## Crystals that contain strontium: looking for a given formation energy

Using PBEsol in VASP 6.6.1, we calculate the formation energy of candidates from a set of 13 crystals that contain strontium, one at a time, until one lies within 0.060 eV/atom of -2.044 eV/atom. We already know the mean atomic mass of all candidates. Here it is:

| candidate | structure | mean atomic mass (u) |
|---|---|---|
| NaSr3IrO6 | R-3c | 52.19 |
| Sr3Cd2O5 | Immm | 56.77 |
| Sr3HfSn2O9 | Cmmm | 54.85 |
| Sr2TaFeO6 | P4/mmm | 50.80 |
| SrHfO2 | R3m | 74.53 |
| Sr2TaAlO6 | C2/m | 47.92 |
| BaSrTiNbO6 | F-43m | 46.17 |
| Ba2SrNb2O8 | R-3m | 52.01 |
| BaSr2Zr3O9 | P4/mmm | 48.68 |
| BaSr2Sn3O9 | P4/mmm | 54.18 |
| Sr2TiGeO6 | Fm-3m | 39.17 |
| Ba2SrZr3O9 | P4/mmm | 52.00 |
| Sr2Ga2HgO6 | R-3m | 55.57 |

Within crystals that contain strontium, earlier results link the two properties. Crystals with a higher mean atomic mass mostly have a higher formation energy, and we pick the next candidate with this in mind.

The search begins with Sr3HfSn2O9. Its formation energy is -2.708 eV/atom. We are below the target. The next crystal, Sr3Cd2O5, has a higher mean atomic mass (56.77 u) and gives -2.003 eV/atom. That matches the target within the tolerance, and the search ends with this crystal.